Finding the thickness of a film with (111) faces at which BaF2 (fluorite) reaches a chosen electron affinity

Using GPAW 26.7.0 and PBE, we look for the thickness of a film with (111) faces at which the calculated electron affinity of BaF2 (fluorite) equals 1.188 eV, allowing a deviation of 0.001 eV. Only 3.6, 7.2, 10.9 and 14.5 Å are available as settings for the runs, and any answer must be chosen from among them.

The first calculation, at 14.5 Å, yields 1.130 eV. Run one took an extreme setting and fell short. Settings on one side are all that is left. Trying 10.9 Å gives 1.188 eV. That is close enough to the target of 1.188 eV, and the search stops after two runs.